Re (hcp): adjusting pressure to reach a target lattice parameter c

This search concerns Re (hcp): which pressure gives a lattice parameter c of 4.4329 Å, within 0.0020 Å? Each run is a PBEsol calculation in the unnamed code. Only the settings 0, 2.5, 5, 7.5 and 10 GPa are available, so the search is limited to these values.

First setting: 0 GPa. Result: 4.4416 Å. Our value is too high, and pressure usually shortens the lattice parameters. The search therefore moves to 2.5 GPa, where we get 4.4329 Å. That is within the tolerance, and the search ends after two runs.